## Choosing among films that contain selenium by surface energy

The task is to find, among 13 films that contain selenium, a crystal whose surface energy is 0.282 J/m². A deviation of 0.010 J/m² is allowed. The calculations use r2SCAN in VASP 6.6.1, one crystal after another.

Each candidate's mean nearest-neighbour distance is known from earlier calculations and is shown in the table.

```
candidate        crystal structure    film  mean nearest-neighbour distance (Å)
Cu2GeSe3(010)                 Imm2  11.7 Å                                2.348
PbSe(110)                rock salt  13.2 Å                                2.883
ZnCd2SeS2(100)               I-4m2   4.1 Å                                2.384
Cd5Se4S(100)                  Immm   7.9 Å                                2.630
MgPbSeS(11-20)               P-6m2   9.9 Å                                2.661
RhPSe(001)                   P2_13  11.6 Å                                2.299
GeSnTeSe(11-20)                R3m   8.4 Å                                2.692
Hg5TeSe4(100)                I-4m2   6.6 Å                                2.653
Sn3Te2Se(010)                 C2/m  13.1 Å                                2.889
Sn3TeSeS(11-20)               P3m1   8.5 Å                                2.732
Cd3TeSe2(110)               Cmc2_1  13.0 Å                                2.648
In2TeSe(11-20)                R-3m   8.5 Å                                2.869
Na4SeS(101)                 P4/mmm  15.3 Å                                2.835
```

Earlier results for films that contain selenium show that those with a larger mean nearest-neighbour distance mostly have a lower surface energy. We use this to choose the next candidate.

First we calculate RhPSe(001). This gives 1.178 J/m².

This is too high. So we pick a crystal with a larger mean nearest-neighbour distance: Sn3Te2Se(010), with 2.889 Å. It gives 0.201 J/m².

Draw a straight line through the last two points. It meets the target near a mean nearest-neighbour distance of 2.840 Å. The closest remaining candidate is Na4SeS(101) (2.835 Å). The result is 0.282 J/m².

The search ends here, since this crystal is the one we looked for.